There are 9 crystals that contain aluminium to choose from. The target is a minimum direct gap of 0.4 eV, with a tolerance of 0.1 eV. The candidates are calculated one after another with PBE+D4 in CP2K. Earlier calculations give the mean nearest-neighbour distance for every candidate. We collect them in the following table.

| candidate | structure | mean nearest-neighbour distance (Å) |
|---|---|---|
| Al3InSb2As2 | Amm2 | 2.561 |
| AlBN2 | P3m1 | 1.647 |
| Al2GaAs3 | P3m1 | 2.455 |
| Al2AsP | Cm | 2.393 |
| Al6Sb3AsP2 | Pmm2 | 2.504 |
| AlGa7As7P | Cm | 2.433 |
| Li2AlGaO4 | Pc | 1.844 |
| Al4SbAsP2 | R3m | 2.415 |
| Al3AsP2 | Imm2 | 2.376 |

The choice of candidate follows earlier results. For crystals that contain aluminium, the minimum direct gap mostly falls as the mean nearest-neighbour distance rises.

For the first run, I chose Al6Sb3AsP2. Its calculated minimum direct gap is 0.9 eV. Since the value is too high, the search moves to a larger mean nearest-neighbour distance. The next candidate is Al3InSb2As2, with 2.561 Å. It gives 0.4 eV. The result lies within the tolerance. This crystal is the answer, found after two runs.